**On the biaxial strain in the (0001) plane at which SrZrN2 (R-3m) attains a prescribed band gap**

Calculations with Quantum ESPRESSO, using PBE, are employed to determine the biaxial strain in the (0001) plane at which the band gap of SrZrN2 (R-3m) equals 0.309 eV to within 0.007 eV. Calculations are, however, available only at -2.4, -1.6, -0.8 and 0 %, so the answer must be drawn from these settings alone.

At −0.8 %, the calculation yields 0.264 eV. The value falls short of the target. Since one run alone does not reveal the direction of change, a further calculation is performed at −1.6 %, yielding 0.216 eV.

Drawing a straight line through the two most recent results, one expects the target at roughly −0.05 %. At 0 %, the nearest available setting, the value is 0.308 eV. The target of 0.309 eV is thereby met to within the tolerance, and the search stops here.